## Adjusting biaxial strain in the (001) plane to set the minimum direct gap of Ba2LaNbO6 (C2/m)

Calculations with PBE in SIESTA were used to find the biaxial strain in the (001) plane at which the minimum direct gap of Ba2LaNbO6 (C2/m) came to 3.193 eV, to within 0.005 eV. Runs were available for -3, -2, -1 and 0 %, and only for these.

A first run was made at 0 %. It gave 3.119 eV.
Next came -1 %, which gave 3.157 eV. It was chosen because the first run, made at an extreme setting, had given a value that was too low, leaving settings on one side only.
The straight line through the last two points crossed the target at about -1.9 %. At -2 %, the nearest setting, the result was 3.191 eV.
This was within the tolerance, and the search ended after three runs.